For 9 crystals of three elements, the question is which one has a mean nearest-neighbour distance of 2.483 Å, give or take 0.020 Å. The mean nearest-neighbour distance of each candidate is calculated in turn with PET-OMat-S in UPET.

The mean atomic mass is already known for every candidate and is listed below.

```
candidate,structure,mean atomic mass (u)
Co2Ni2Pd,R-3m,68.3
AlIn4P5,Imm2,64.1
Ti3CrN4,P4/mmm,31.5
MgCrO4,Cmcm,23.4
SiGeSn,Imm2,73.1
VSn3O8,P2,44.6
VMoN2,Imm2,43.7
AlCoIr2,P3m1,117.6
FeNiGe,P6_3/mmc,62.4
```

Among crystals of three elements, a higher mean atomic mass has mostly gone with a larger mean nearest-neighbour distance in earlier results, and the search uses this as a guide. Starting with VSn3O8, the calculation gives 2.008 Å. Since the value is below the target, a candidate with a higher mean atomic mass is chosen: SiGeSn, at 73.1 u. Its result is 2.506 Å. The last two results, joined by a straight line, point to a mean atomic mass near 71.8 u. Next is Co2Ni2Pd, whose mean atomic mass of 68.3 u is the closest remaining. The result is 2.478 Å. That makes it the crystal sought, and the search stops after three runs.